The target is a volume per atom of 11.708 Å³ for Al2Ga2InN5 (Cm), within 0.004 Å³. I varied the strain along [001] under uniaxial stress and calculated each setting with PBEsol in VASP. At the moment the only settings I can compute are 0, +0.8, +1.6 and +2.4 %.

The first run, at +0.8 %, gives 11.737 Å³.

Right now the value is too high. Since stretching a crystal usually gives it more volume, I moved to 0 %. The value there is 11.710 Å³.

That is close enough to the target of 11.708 Å³, and I stopped there.